Adjusting the biaxial strain in the (001) plane to reach a wanted net spin moment per atom in Mn3Al (I4/mmm)

Exercise: find the biaxial strain in the (001) plane for which the net spin moment per atom of Mn3Al (I4/mmm) equals 0.365 μB to within 0.004 μB. We use PBEsol, as implemented in VASP. Only the settings -2, -1, 0, +1 and +2 % are available for the calculations.

Step 1: run at 0 %. The value is 0.336 μB.

That is too low. A single point does not show the trend. A run at -1 % gives 0.365 μB. This lies within the tolerance, so we are done.